Calculations with PBE+D3, performed in CP2K for one candidate at a time, are used to find which of 12 crystals that contain aluminium has a volume per atom of 23.39 Å³ to within 0.60 Å³.

The mean atomic mass of each candidate is already known and is listed below.

```json
[
  {"candidate": "AlGaIn2Se6 (R3)", "mean atomic mass (u)": 80.02},
  {"candidate": "Al2In3As4P (R3m)", "mean atomic mass (u)": 72.91},
  {"candidate": "AlGaAsP (R3m)", "mean atomic mass (u)": 50.65},
  {"candidate": "La2AlGaO6 (R-3)", "mean atomic mass (u)": 47.05},
  {"candidate": "Al3InN4 (Pm-3m)", "mean atomic mass (u)": 31.47},
  {"candidate": "Al3AsP2 (Cm)", "mean atomic mass (u)": 36.30},
  {"candidate": "ZnAlC (half-Heusler)", "mean atomic mass (u)": 34.79},
  {"candidate": "GaAlAs2 (P4/mmm)", "mean atomic mass (u)": 61.64},
  {"candidate": "AlGaC (half-Heusler)", "mean atomic mass (u)": 36.24},
  {"candidate": "AlIn2AsN2 (P3m1)", "mean atomic mass (u)": 59.93},
  {"candidate": "AlInBi2 (R3m)", "mean atomic mass (u)": 139.94},
  {"candidate": "Al3AsP2 (C222)", "mean atomic mass (u)": 36.30}
]
```

In earlier results for crystals that contain aluminium, the crystals with a higher mean atomic mass mostly also have a larger volume per atom. The search makes use of this.

For Al3InN4, the first candidate, the volume per atom comes out as 9.76 Å³. The value is below the target. A higher mean atomic mass is therefore sought, and AlGaIn2Se6 (80.02 u) is calculated next, giving 23.74 Å³. It is thus the crystal that was sought, and the search ends here.